## Matching a required elastic constant C11 within crystals of four elements

Objective: identify which of 14 crystals of four elements has an elastic constant C11 of 316.6 GPa, within 20.0 GPa. The elastic constant C11 is calculated with MACE-MPA-0 in MACE 0.3.16, one candidate at a time.

Known mean nearest-neighbour distances of the candidates, from earlier calculations, are as follows.

| candidate | mean nearest-neighbour distance (Å) |
|---|---|
| Ca2SnPBr3 (P4/mmm) | 2.929 |
| CaMgZr2P4 (P4/mmm) | 2.683 |
| LiMgGa2Ge2 (P3m1) | 2.695 |
| Zr2Hf2CN3 (P3m1) | 2.286 |
| ScHfTaO6 (P4_2nm) | 2.030 |
| Sc2SnPbO6 (R-3) | 2.118 |
| Sc2ZnGeO6 (P-6m2) | 1.947 |
| TiNbW3N5 (P3m1) | 2.151 |
| CsBa2AsCl2 (P-6m2) | 3.376 |
| Li4ZnAg2Sn (R3m) | 2.753 |
| Cd2BiAsTe6 (P31m) | 2.876 |
| NiIrRuSi6 (P3m1) | 2.404 |
| CaTaB4C4 (P4/m) | 1.722 |
| Ba2MnCrO6 (P4/mmm) | 2.114 |

Within crystals of four elements, earlier results link a larger mean nearest-neighbour distance to a lower elastic constant C11 in most cases. The selection relies on this.

The first candidate is Ba2MnCrO6, with an elastic constant C11 of 208.9 GPa. The result is below the target, so the next candidate has a smaller mean nearest-neighbour distance: Sc2ZnGeO6, at 1.947 Å. It gives 209.8 GPa. The last value is too low. Moving to a smaller mean nearest-neighbour distance, the next candidate is CaTaB4C4, with 1.722 Å. It gives 585.0 GPa. Search closed without a match. The results so far and the search rule place the wanted crystal at a mean nearest-neighbour distance between 1.722 Å and 1.947 Å. None of the untried candidates falls in that interval. Closest result: Sc2ZnGeO6, at 209.8 GPa.